### Screening crystals that contain selenium for a given longitudinal speed of sound

This search runs through 8 crystals that contain selenium one at a time, calculating the longitudinal speed of sound with PET-OMAD-S in UPET 0.3.1, until one gives 3.2 km/s within 0.1 km/s. Earlier calculations give the volume per atom of each candidate:

```
candidate   structure  volume per atom (Å³)
SnPb2SeS2       P-3m1                 25.86
Hg4Te2SeS        P3m1                 30.75
Ge8Se5S3         P2/m                 20.57
Bi4TeSeO4        Cmmm                 19.06
Zn2BeSeS2        P3m1                 18.53
MgZn2TeSe2       P3m1                 25.58
ZnSnSe2        P4/mmm                 22.36
In4SeS5            C2                 22.54
```

Earlier results for crystals that contain selenium show that those with a larger volume per atom mostly have a lower longitudinal speed of sound. This guides the choice of candidates.

Run 1: In4SeS5, with a longitudinal speed of sound of 4.5 km/s.

Too high. A crystal with a larger volume per atom is chosen, Hg4Te2SeS (30.75 Å³), and gives 2.8 km/s.

The result falls short of the target. Next comes SnPb2SeS2, whose volume per atom is smaller at 25.86 Å³. Result: 3.5 km/s.

No match was found in this search. Based on the computed values and the rule used to pick candidates, the crystal sought should have its volume per atom between 25.86 Å³ and 30.75 Å³. The untried candidates all lie outside this range. SnPb2SeS2 came closest, with 3.5 km/s.